Here the share of C replaced by B is varied until the lattice parameter c of Hf2TaNbC4 (P2/m) lies within 0.0020 Å of 5.6469 Å. Every run uses SevenNet-0 and the program SevenNet. The settings at which a run can be made are 0, 6.25, 12.5 and 25 %, and none besides.

We begin at 6.25 % and obtain 5.6156 Å.

We are below the target, but with only one point we cannot say which way to move. A run at 25 % gives 5.6456 Å. That result is close enough to the target of 5.6469 Å, and the search ends after two runs.